## Finding the share of S replaced by Se that gives ZrHfS4 (single layer) a chosen band gap

At what share of S replaced by Se does the band gap of ZrHfS4 (single layer) come to 0.442 eV, within 0.010 eV? I answered this with PBE calculations in VASP. Prior to the calculations reported here, each structure was relaxed with PBEsol. Because the available runs cover just 0, 25, 50, 75 and 100 %, the question can only be answered to the resolution of these settings.

Starting at 75 % gives a value of 0.421 eV. The result is too low, and a second point is needed to know which way to go. At 100 % the value is 0.382 eV. The last two runs, joined by a straight line, point to about 62 %. At 50 %, the closest setting to that, the value is 0.448 eV. As this falls within the tolerance, no further runs were needed.